The aim is a band gap of 2.2 eV (tolerance 0.1 eV) for BN (P-6m2), to be reached by adjusting the share of B replaced by Al. All runs are carried out with the unnamed code at the rVV10 level. Calculations are available only at the settings 0, 33.3, 50, 83.3 and 100 %.

The initial run is carried out at 33.3 % and gives 3.3 eV.

This is too high. Since one run does not show which direction to take, a second run is made at 50 %, giving 2.9 eV.

A linear estimate from the last two results places the target near 79 %. The closest setting available is 83.3 %, which yields 2.2 eV.

Agreement with the target within the tolerance is reached, and the search is closed, three runs having been made.

The runs described above are listed below in the order in which they were carried out.

\begin{tabular}{lr}
\hline
share replaced (\%) & band gap (eV) \\
\hline
33.3 & 3.3 \\
50 & 2.9 \\
83.3 & 2.2 \\
\hline
\end{tabular}